### Which of the films with (100) faces has the wanted work function

We look among 12 films with (100) faces for one whose work function is 4.605 eV, to within 0.040 eV. Each candidate is calculated separately with PBEsol in GPAW. The table lists the mean nearest-neighbour distance of every candidate, taken from earlier calculations.

```
candidate        crystal structure                    film  mean nearest-neighbour distance (Å)
ZrCuSi2(100)                P4/nmm                   5.5 Å                                2.476
WMoSi4(100)                   C2/m                  15.6 Å                                2.565
AlBP2(100)                    C2/m                   5.9 Å                                2.000
Al2Ga(100)                    C2/m                  21.1 Å                                2.828
GaMoAs(100)                   I4mm                   4.9 Å                                2.520
Mn2SiGe(100)                  P2_1                  13.7 Å                                2.340
Ba2Bi(100)                  I4/mmm                   7.8 Å                                3.551
NbAsP(100)                    C2/m                   7.9 Å                                2.424
CrO2(100)                 P4_2/mnm                   6.6 Å                                1.822
Zr2TiCoSi4(100)                  –  7 Å, Co at the surface                                2.442
TiW4(100)                     C2/m                  12.8 Å                                2.616
BiAs(100)                     C2/m                  14.4 Å                                2.702
```

In earlier results for films with (100) faces, mean nearest-neighbour distance and work function mostly move in opposite directions: a larger mean nearest-neighbour distance, a smaller work function. That tells us where to look.

BiAs(100) first. Its work function is 4.317 eV. Since that is too low, we pick a crystal with a smaller mean nearest-neighbour distance, namely GaMoAs(100) at 2.520 Å. It gives 4.679 eV. Linear estimate from the last two results: a mean nearest-neighbour distance of about 2.557 Å. The closest remaining candidate is WMoSi4(100) (2.565 Å). Result: 4.523 eV. So this is where the search stops. Going by the results so far and the rule we used to pick candidates, the crystal we want should have a mean nearest-neighbour distance between 2.520 Å and 2.565 Å. None of the untried candidates falls in that range. The closest we got was GaMoAs(100)'s, at 4.679 eV.